Of 8 films with (100) faces, the one whose ionisation energy equals 7.313 eV to within 0.090 eV is to be identified. Calculations are done singly, with PBE using VASP 6.6.1. The crystal structures were relaxed beforehand with PBEsol.

The table below lists the band gap of the candidates, taken from previous calculations.

| candidate | crystal structure | film | band gap (eV) |
|---|---|---|---|
| GaIn2Sb2As(100) | Imm2 | 8.8 Å | 0.78 |
| HfO2(100) | Pca2_1 | 5.2 Å | 4.17 |
| Si3Ge(100) | Fmm2 | 7.8 Å, H-capped | 1.28 |
| CsRbO2(100) | Imm2 | 4.2 Å | 0.96 |
| NaLaCd4P4(100) | P2/m | 14.0 Å | 1.00 |
| AlInO3(100) | C2/m | 18.9 Å | 2.59 |
| ZrHfSe4(100) | I-4m2 | 10.5 Å | 0.52 |
| SiGe5(100) | Imm2 | 6.0 Å, H-capped | 1.37 |

Earlier results for films with (100) faces show that those with a larger band gap mostly have a higher ionisation energy. This trend guides the choice of candidates here.

For AlInO3(100), the first candidate, the calculation gave 6.628 eV.

The value lies below the target. The next calculation was for HfO2(100), which has a larger band gap (4.17 eV), and the result was 7.366 eV.

The result matches the target of 7.313 eV, so this is the crystal that was looked for. The search took two runs.